The question here is at which share of Hf replaced by Zr the density of Hf3WO8 (P-4m2) reaches 8.9 g/cm³, within 0.2 g/cm³. Calculations with PBEsol in the unnamed code are used to answer it. Calculations are available only at the following settings: 0, 33.3, 66.7 and 100 %.

We begin at 0 % and obtain 11.1 g/cm³. Starting at the limit of the range, the first run gave too high a value. The remaining settings all lie on one side of it. Of these, 66.7 % comes next. Its run gives 8.8 g/cm³. Since this agrees with 8.9 g/cm³ within the tolerance, the search is complete after two runs.